The question here is which biaxial strain in the (001) plane brings the volume per atom of AlAs (zinc blende) to 23.06 Å³ within 0.02 Å³, and we address it with PBEsol in Quantum ESPRESSO. Runs were possible at 0, +0.75, +1.5 and +2.25 % and at no other settings, which limits the question to these points.

The search opens with a run at +2.25 %, which gives 23.38 Å³.

The value so far was too high. Because stretching a crystal usually gives it more volume, the next run used +0.75 %, which gave 23.07 Å³. That is close enough to the target of 23.06 Å³, and the search is complete after two runs.